We look for the biaxial strain in the (0001) plane that brings the mean nearest-neighbour distance of ZnS (P6_3mc) to 2.299 Å (tolerance 0.001 Å), calculating with AM05 in SIESTA 5.4.2. The calculations can be run at -1.6, -0.8, 0, +0.8 and +1.6 % and at no other settings.

A first run at −0.8 % yields 2.308 Å. The value so far is too high. Since stretching a crystal usually moves its atoms apart, the next setting is −1.6 %, which gives 2.300 Å. This is within the tolerance, so the search ends.